## Screening crystals of space group R3 that contain silicon by transverse speed of sound

To identify, among 11 crystals of space group R3 that contain silicon, a crystal with a transverse speed of sound of 3.297 km/s to within 0.090 km/s, PBE calculations in VASP are carried out for one candidate after another.

Earlier calculations give the volume per atom of each candidate, as listed in the table below.

| candidate | volume per atom (Å³) |
|---|---|
| Ag6MoSiO8 | 15.813 |
| Mg2SiSnO6 | 10.290 |
| Hf3Si3N8 | 11.844 |
| MgZnSiGeO6 | 9.678 |
| Ru4Si3Ge | 13.621 |
| Co3IrSi4 | 11.633 |
| Si3Ge3N8 | 10.651 |
| Mg2TiSiO6 | 9.741 |
| Co3PdSi4 | 11.721 |
| Si5GeSnC5 | 12.878 |
| Zr3Si3N8 | 12.028 |

The choice is guided by earlier results for crystals of space group R3 that contain silicon, in which the transverse speed of sound is mostly lower where the volume per atom is larger.

For MgZnSiGeO6, the first crystal calculated, the transverse speed of sound is 4.012 km/s. This is too high, so a crystal with a larger volume per atom is taken next: Si3Ge3N8, whose volume per atom is 10.651 Å³. It gives 5.146 km/s. With Si3Ge3N8, the value has moved in the wrong direction, so factors other than the volume per atom must play a part. The search goes on. To lower the result, a candidate with a larger volume per atom is needed, and Ru4Si3Ge (13.621 Å³) is calculated next, giving 3.337 km/s. This is the crystal that was sought, and the search ends after three runs.